# Tuning the density of BN (zinc blende) by biaxial strain in the (111) plane

This memo reports a search for the biaxial strain in the (111) plane at which BN (zinc blende) has a density of 3.577 g/cm³, to within 0.006 g/cm³. All runs use PBEsol in VASP 6.6.1. Only the following settings can be checked: -1, -0.5, 0, +0.5 and +1 %.

First, at +0.5 %: 3.478 g/cm³.

Current result: too low. It is known that stretching a crystal usually lowers its density. That points to 0 %, which gives 3.510 g/cm³.

On a linear estimate the target lies at about -1.05 %. Running at the nearest available setting, -1 %, yields 3.576 g/cm³.

That is within tolerance of the target, so the search stops here.